Share of Br replaced by F and the volume per atom of Cu2IBr (P3m1): locating a target value

Exercise: at which share of Br replaced by F does the volume per atom of Cu2IBr (P3m1) reach 19.7 Å³, within 0.5 Å³? We answer this with calculations using PBEsol in the unnamed code. Only the following settings can be computed: 0, 33.3, 66.7 and 100 %.

The first run is at 33.3 %. It gives 22.5 Å³. We are too high, but one run cannot show the way. The next run is at 66.7 %. It gives 21.0 Å³. By a linear estimate, the target is reached at about 96 %. We take 100 %, the nearest setting. The run gives 18.5 Å³. The answer is that no available setting works. The target 19.7 Å³ lies between the results of the neighbours 66.7 % and 100 %, and both are outside the tolerance. The closest is 100 %, giving 18.5 Å³. A straight line through the two results reaches the target near 84 %.

Here are the runs from this exercise, listed in the order they were made.

| share replaced (%) | volume per atom (Å³) |
|---|---|
| 33.3 | 22.5 |
| 66.7 | 21.0 |
| 100 | 18.5 |